### Crystals of space group P6_3/mmc: a search on minimum direct gap

There are 12 crystals of space group P6_3/mmc to choose from. We want one whose minimum direct gap is 1.951 eV, to within 0.090 eV. The minimum direct gap is calculated for each candidate in turn, with the unnamed plane-wave code at the r2SCAN+D3(BJ) level. For each candidate, the mean nearest-neighbour distance is known from earlier calculations. The table lists these values.

| candidate | mean nearest-neighbour distance (Å) |
|---|---|
| InCuO2 | 1.9125 |
| SnS2 | 2.6098 |
| AlCuO2 | 1.8656 |
| MoS2 | 2.4004 |
| WSe2 | 2.5284 |
| AlAgO2 | 1.9585 |
| CuScO2 | 1.8897 |
| InSe | 2.6431 |
| InTe | 2.8129 |
| SrO | 2.4558 |
| GaSe | 2.4428 |
| MoSe2 | 2.5248 |

For crystals of space group P6_3/mmc, earlier results link mean nearest-neighbour distance and minimum direct gap. As the mean nearest-neighbour distance rises, the minimum direct gap usually falls. The choice follows that link.

The first candidate is InCuO2. Its minimum direct gap comes out as 1.221 eV.

Since the value is too low, we look for a smaller mean nearest-neighbour distance. AlCuO2 has 1.8656 Å. It gives 2.813 eV.

Since the value is too high, we look for a larger mean nearest-neighbour distance. CuScO2 has 1.8897 Å. It gives 2.572 eV.

The search has stopped without a match. Going by the results so far and the search rule, the wanted crystal should have a mean nearest-neighbour distance between 1.8897 Å and 1.9125 Å. None of the untried candidates falls in that range. The closest result was CuScO2's, at 2.572 eV.